The question was at which biaxial strain in the (0001) plane the phonon-limited electron mobility at 300 K normal to the strained plane of GaBP2 (R3m) reached 202 cm²/(V s), within 20 cm²/(V s). It was answered with PBE+D3(BJ) calculations in Quantum ESPRESSO 7.5. Mobilities combine HSE06 bands (VASP) with GGA electron–phonon couplings (Quantum ESPRESSO). Runs were available for 0, +1, +2 and +3 %, and only for these.

The first run, at 0 %, gave 554 cm²/(V s).

With the first run at the end of the range and its value too high, only one direction was left to search. The run at +1 % followed and returned 450 cm²/(V s).

A linear estimate from the last two runs put the target at about +3.4 %. The run was made at +3 %, the closest setting available, and gave 197 cm²/(V s).

Since this met the target within the tolerance, the search was complete after three runs.